## Finding a wanted elastic constant C12 among crystals of space group R-3

Aim: among 11 crystals of space group R-3, find one with an elastic constant C12 of 13 GPa, within 2 GPa. Candidates are calculated one by one with MACE-MPA-0 in MACE 0.3.16.

The volume per atom of every candidate is known from earlier calculations and listed below.

| candidate | volume per atom (Å³) |
|---|---|
| FeNi3S8 | 14.2 |
| CaSnO3 | 13.9 |
| VPbB2O6 | 11.6 |
| MgZrO3 | 12.1 |
| NbAg2OsO6 | 12.2 |
| ScAlGa2O6 | 10.5 |
| MgHfO3 | 11.8 |
| CrMo2N3 | 9.5 |
| CsAuC2N2 | 29.2 |
| ZrMnB2O6 | 10.9 |
| Sc2SnPbO6 | 14.6 |

Since a larger volume per atom has mostly meant a lower elastic constant C12 for crystals of space group R-3 in earlier results, the next candidate is picked by its volume per atom.

1. The search starts with MgHfO3, which gives 114 GPa.
2. This is too high. The next candidate should have a larger volume per atom. Sc2SnPbO6, at 14.6 Å³, gives 117 GPa.
3. Moving away from the target, Sc2SnPbO6 shows that volume per atom is not the only factor. The search goes on. To come down, the next choice is CsAuC2N2, whose volume per atom of 29.2 Å³ is larger. It gives 12 GPa.

This crystal is the one the search was looking for.